This search finds the biaxial strain in its plane for which the minimum direct gap of SnSe (single layer) equals 0.814 eV within 0.006 eV. Calculations: PBE, GPAW. The available settings are -0.75, 0, +0.75 and +1.5 %. No other settings can be run.

Starting at 0 % yields 0.771 eV.

The result is below the target. A single run cannot tell the direction, so the next one is at +1.5 %. It gives 0.856 eV.

From the last two runs, a straight line hits the target at roughly +0.76 %. At +0.75 %, the closest setting, the result is 0.814 eV.

The value is close enough. The search ends after three runs.